Among 12 crystals that contain antimony, we search for one with a Debye temperature of 561.3 K within 10.0 K, calculating each candidate separately with PBEsol in the unnamed plane-wave code.

Each candidate's mean atomic mass is known in advance and is given in the following table.

| candidate | mean atomic mass (u) |
|---|---|
| SbP3 (Pm) | 54 |
| AlB2SbP2 (P3m1) | 39 |
| Zn3Ga3SbAs2S3 (Cm) | 64 |
| LiLuRhSb (F-43m) | 102 |
| Ba2Sb (I4/mmm) | 132 |
| Al2GaIn2Sb5 (R3m) | 96 |
| TaSbO5 (Pm) | 55 |
| AlGa2Sb2As (C222_1) | 81 |
| Al2In2SbP3 (Amm2) | 62 |
| IrSb3 (Im-3) | 139 |
| Sr2MgSb2 (Cmc2_1) | 89 |
| Ba2SbPO6 (Fm-3m) | 52 |

The next candidate was chosen using a trend from earlier results for crystals that contain antimony: a higher mean atomic mass mostly goes with a lower Debye temperature.

The first candidate is AlGa2Sb2As, and its Debye temperature comes out as 285.9 K.

The result is below the target, so we choose a crystal with a lower mean atomic mass, namely AlB2SbP2 (39 u). It gives 565.1 K.

This is within the tolerance, and the search ended after two runs with this crystal.